The study seeks the share of Zn replaced by Hg at which ZnTe (zinc blende) has a maximum zone-centre vibration frequency of 174 cm⁻¹, within 3 cm⁻¹. We run r2SCAN in the unnamed plane-wave code to find it. Runs are available at 0, 25, 50, 75 and 100 % and at no other setting.

Our first run uses 100 % and returns 127 cm⁻¹. Because the first run sits at an extreme setting and falls short of the target, every remaining candidate lies on one side of it. The next run uses 50 % and yields 166 cm⁻¹. Since the last step goes the right way but stops short, we move on to 0 % and get 180 cm⁻¹. The last two runs define a straight line that hits the target at about 21 %. We calculate at the nearest available setting, 25 %, which gives 173 cm⁻¹. This falls inside the tolerance, and no further run is needed.